We look for the thickness of a film with (100) faces that brings the density of states near the Fermi level of NbWSi4 (C2/m) to 0.543 states/eV per atom within 0.020 states/eV per atom, calculating with PBE in SIESTA. Within this protocol, a run can be made at each of 4, 8, 12.1 and 16.1 Å, and at no setting outside this list.

The first run, at 4 Å, gives 0.864 states/eV per atom.

The value obtained at the extreme setting used first is too high. This leaves only the settings on one side to be examined, beginning with 12.1 Å, for which the calculation gives 0.536 states/eV per atom. This value satisfies the tolerance, so the protocol stops at this point.